Which share of Na replaced by Li brings the band gap of NaBr (rock salt) to 4.747 eV? We accept results within 0.070 eV. Each run is done with GPAW at the PBEsol level. Runs are only possible at 0, 25, 50, 75 and 100 %.

The search begins at 75 %, with a result of 4.590 eV.

This is too low. One run does not show which way to go, so we try 50 % next. It gives 4.338 eV.

A straight line through the last two runs reaches the target at about 91 %. The nearest available setting is 100 %, which gives 4.958 eV.

None of the available settings hits the target of 4.747 eV. It sits between the results for the adjacent settings 75 % and 100 %. Both are outside the tolerance. Of the two, 75 % is closer, with 4.590 eV. Linear interpolation reaches the target at about 86 %.